Problem: for Nb (bcc), which pressure brings the Grüneisen parameter to 1.651 within 0.006? Each trial is a PBEsol calculation in Quantum ESPRESSO. Runs are possible only at 0, 2, 4, 6 and 8 GPa.

We begin at 2 GPa and obtain 1.599. The value is below the target, but one point gives no direction. A second run at 4 GPa gives 1.575. A straight line through the last two runs reaches the target at about −2.3 GPa. The nearest available setting is 0 GPa, which gives 1.652. This is within the tolerance, and the search stops here, after three runs.